Identifying a crystal with a chosen Young's modulus among crystals that contain calcium

The Young's modulus is to be calculated, candidate by candidate, for 10 crystals that contain calcium until one matches 47.1 GPa within 5.0 GPa. All runs use MACE-MPA-0 in MACE 0.3.16.

The table lists the formation energy for every candidate, taken from previous calculations.

| candidate | formation energy (eV/atom) |
|---|---|
| Ca4BiSbO (I4mm) | -1.608 |
| CaMgAl4O8 (F-43m) | -3.080 |
| Ca3SnO (Pm-3m) | -1.691 |
| Ca2TiGeO6 (R3) | -2.823 |
| Ca3ZnO (Pm-3m) | -1.278 |
| Ca6SnPbO2 (Fm-3m) | -1.649 |
| CaSnO3 (cubic perovskite) | -2.230 |
| Ca2CuAsO4 (P4/mmm) | -1.862 |
| CaZnCdS3 (P3m1) | -1.053 |
| BaCa3O4 (C2/m) | -2.880 |

For crystals that contain calcium, a lower Young's modulus has mostly been found together with a higher formation energy, and the selection relies on this.

The first candidate is BaCa3O4, with a Young's modulus of 128.7 GPa. Too high: the next candidate needs a higher formation energy. Ca3ZnO, at -1.278 eV/atom, yields 67.1 GPa. Drawing a straight line through the last two results suggests a formation energy near -0.758 eV/atom. The nearest remaining candidate is CaZnCdS3 (-1.053 eV/atom), giving 19.3 GPa. Within the candidate set, the search yields no hit. The expected formation energy of the wanted crystal, inferred from the results and the guiding rule, lies between -1.278 eV/atom and -1.053 eV/atom. No untried candidate falls in this range. The closest computed value is 67.1 GPa, for Ca3ZnO.